At which biaxial strain in the (001) plane does the strain normal to the plane of HfTiO4 (C2) reach -1.1 %, within 0.2 %? We answer this with PET-OMat-S calculations in UPET 0.3.1. For this question, the workflow performs runs at -2, -1, +1 and +2 % and at no intermediate setting.

The search begins at -2 %, with a result of 2.6 %.

Because a crystal that is stretched in a plane usually gets thinner across it, a result that is too high points to -1 % as the next setting. That run gives 1.2 %.

A straight line through the two latest results meets the target near +0.6 %, so the next run uses +1 % and returns -1.1 %.

That is within the tolerance, which ends the search after three runs.